Which of 9 crystals that contain sulfur has a volume per atom of 26.357 Å³, within 0.200 Å³? The volume per atom is calculated with rev-vdW-DF2 in VASP, one candidate at a time.

The table gives the mean atomic mass of every candidate, already known before the search.

| candidate | structure | mean atomic mass (u) |
|---|---|---|
| Ga4Se3S | Cm | 68.5 |
| HfNbTe3S | P3m1 | 114.4 |
| Mo4Te3SeS4 | P3m1 | 81.2 |
| TaW2SnS8 | P3m1 | 77.0 |
| Cd2SeS | P4/nmm | 84.0 |
| MnH4S2Cl2 | C2/m | 21.6 |
| Mo2Te3S | P-3m1 | 101.1 |
| MnFeP2S6 | C2 | 36.5 |
| TiWSeS3 | P3m1 | 67.8 |

Guide for the search: among crystals that contain sulfur, the mean atomic mass and the volume per atom have mostly risen together in earlier results, a higher mean atomic mass going with a larger volume per atom. Run 1: Ga4Se3S, with a volume per atom of 24.101 Å³. The value is too low, so the next pick has a higher mean atomic mass. Cd2SeS, with 84.0 u, gives 21.816 Å³. Cd2SeS breaks the rule of thumb, moving away from the target. So the mean atomic mass does not settle the matter by itself. Carrying on. Going to a higher mean atomic mass because the value is too low: HfNbTe3S, mean atomic mass 114.4 u, result 26.268 Å³. This is the crystal sought (target 26.357 Å³). Search stopped after three runs.